Searching crystals that contain nitrogen for a target band gap

This search looks for a band gap of 1.436 eV, within 0.100 eV, among 10 crystals that contain nitrogen. Each candidate is calculated in turn with PBE+D3 in SIESTA. The geometries come from an earlier relaxation with PBE. For guidance, the known mean atomic mass of each candidate appears below.

```
candidate           mean atomic mass (u)
Al2Ga3InN6 (P-4m2)                    38
Ba6In5N (R-3c)                       118
Si5GeN8 (Pm)                          23
Si2Ge3SnN8 (Pm)                       36
Al5GaIn2N8 (P3m1)                     34
AlN (wurtzite)                        20
NaGeN (P6_3mc)                        37
Zn2SiGeN4 (P2_1)                      36
AlGa2In2N5 (Imm2)                     47
ZnAl6SiN8 (Pm)                        23
```

Among crystals that contain nitrogen, those with a higher mean atomic mass mostly have a smaller band gap, according to earlier results. The search uses this trend. The first candidate is ZnAl6SiN8. Its band gap comes out as 3.548 eV. The result is too high. We therefore pick a crystal with a higher mean atomic mass: AlGa2In2N5, at 47 u. It gives 0.697 eV. The last two results define a straight line. It meets the target at a mean atomic mass of roughly 41 u. We take Al2Ga3InN6 (38 u), the nearest candidate left, and obtain 1.490 eV. This lies within the tolerance, so this crystal is the one looked for.